Finding the strain along [0001] under uniaxial stress that gives HfB2 (P6/mmm) a wanted maximum zone-centre phonon frequency without LO shift

The task: find the strain along [0001] under uniaxial stress at which HfB2 (P6/mmm) has a maximum zone-centre phonon frequency without LO shift of 816.4 cm⁻¹, to within 2.0 cm⁻¹. Each run is a PBEsol calculation in VASP 6.6.1. Keep in mind that runs can be done at -1.6, -0.8, 0, +0.8 and +1.6 % and nowhere in between.

The search begins at -1.6 %, which gives 807.3 cm⁻¹.

The first result, taken at an end of the range, was too low. That leaves settings on one side only, so we go on with -0.8 %, which yields 816.6 cm⁻¹. That is close enough to the target of 816.4 cm⁻¹, and we are done after two runs.